The task is to find the share of Sc replaced by Lu at which ScAuSn (half-Heusler) has a mean nearest-neighbour distance of 2.813 Å, give or take 0.003 Å. We use PET-OMAD-S in UPET and try one setting after another. Only 0, 25, 50, 75 and 100 % are available as settings for the runs, and any answer must be chosen from among them.

We begin with a first run at 0 %, which gives 2.778 Å. Since the first run sat at the edge of the available settings and its value was too low, all remaining candidates lie on one side. Of these, 25 % comes next, and it gives 2.784 Å. Since the direction was right but the distance too small, the next run is at 50 %, which yields 2.804 Å. That step helped, though not enough. Going further, to 75 %, we get 2.815 Å. That result is close enough to the target, 2.813 Å, and the search ends after four runs. By interpolating between our results, we find that exactly 2.813 Å corresponds to about 70.5 %.